Selecting from crystals that contain arsenic by band gap

Using PW91 in PySCF 2.15.1, candidates from 13 crystals that contain arsenic are calculated one after another until one has a band gap of 0.65 eV, within 0.05 eV. The geometries come from an earlier relaxation with PBE. Known mean atomic masses of the candidates:

| candidate | structure | mean atomic mass (u) |
|---|---|---|
| EuSnAsN | P3m1 | 90 |
| YAs | rock salt | 82 |
| ErAs | rock salt | 121 |
| Cd4BiAsCl2 | P3m1 | 101 |
| Cd2AsCl | P3m1 | 84 |
| Al4SbAs2P | Pm | 51 |
| AlInAs2 | P-4m2 | 73 |
| K4Ag2AsP | Amm2 | 60 |
| K2AgAs | Cmcm | 65 |
| Al6Sb3As2P | P31m | 59 |
| AlAs | zinc blende | 51 |
| Ga2AsP | P3m1 | 61 |
| Al4BiAs3 | P-4m2 | 68 |

The choice is guided by earlier results for crystals that contain arsenic: where the mean atomic mass is higher, the band gap is mostly smaller.

For YAs, the first candidate, the result is 0.00 eV.

To bring the value up, K4Ag2AsP follows, whose mean atomic mass of 60 u is lower. Result: 1.24 eV.

The last two results, on a straight line, call for a mean atomic mass near 70 u. Al4BiAs3 comes closest with 68 u and gives 0.61 eV.

This is the crystal that was sought, and the search ends.